# BN (P6_3/mmc): finding the biaxial strain in the (0001) plane that gives the wanted minimum direct gap

Here we look for a biaxial strain in the (0001) plane that brings the minimum direct gap of BN (P6_3/mmc) to 3.331 eV. The tolerance is 0.009 eV. The runs use LDA in FLEUR MaX-R8.1. The geometry of each crystal was relaxed earlier, using rev-vdW-DF2. Pick from -0.75, 0, +0.75 and +1.5 %. Those are the only settings we can run.

At 0 %, the first run gives 3.385 eV. That is too high. One run does not tell us which way to go, so we try a second setting, +0.75 %. It gives 3.334 eV. The search ends here, after two runs, since this result meets the target within the tolerance.